Finding the biaxial strain in the (010) plane that gives Ta2GeTe (Imm2) a target mean nearest-neighbour distance

Calculations with PBE in CP2K are used to find out at which biaxial strain in the (010) plane the mean nearest-neighbour distance of Ta2GeTe (Imm2) equals 2.6868 Å, to within 0.0010 Å. Only the settings -3, -1.5, 0, +1.5 and +3 % can be computed.

Starting at -1.5 %, the calculation returns 2.6819 Å. Because stretching a crystal usually moves its atoms apart, and the value so far is too low, the workflow moves to 0 %. This run gives 2.6873 Å. This value matches 2.6868 Å within the tolerance, which ends the search. If the results are interpolated, the setting for exactly 2.6868 Å comes out at about -0.14 %.